Finding the biaxial strain in the (110) plane that gives InAgPt6 (P4/mmm) a target in-plane stress

For InAgPt6 (P4/mmm), the biaxial strain in the (110) plane is varied until the in-plane stress reaches -5.21 GPa within 0.60 GPa. All runs use PBEsol in GPAW. Only the settings -2, -1, +1 and +2 % are supported for runs.

The search starts at +1 %, where the result is 3.09 GPa.

It is known that more stretching needs more tensile stress. As the value so far is too high, -1 % is the appropriate next setting. It yields -2.76 GPa.

A straight line through the last two runs reaches the target at about -1.8 %. The nearest available setting is -2 %, which gives -5.19 GPa.

This is within the tolerance of the target, and the search ends after three runs.